## Finding the strain along [0001] under uniaxial stress that gives B2PN (P3m1) a target minimum direct gap

The question is at which strain along [0001] under uniaxial stress the minimum direct gap of B2PN (P3m1) reaches 0.91 eV, within 0.01 eV. I answered it with r2SCAN calculations in VASP. For this I'm restricted to runs at 0, +1, +2 and +3 %.

My first run was at 0 %, which gives 1.16 eV.
With the first run placed at one end of the range of settings and its result too high, all remaining candidates lie on a single side. Among them, +2 % comes next, and it gives 1.01 eV.
Linearly, the last two runs point to about +3.3 %. I used +3 %, the nearest available setting, which comes out at 0.90 eV.
That falls inside the tolerance, and the search took three runs in total.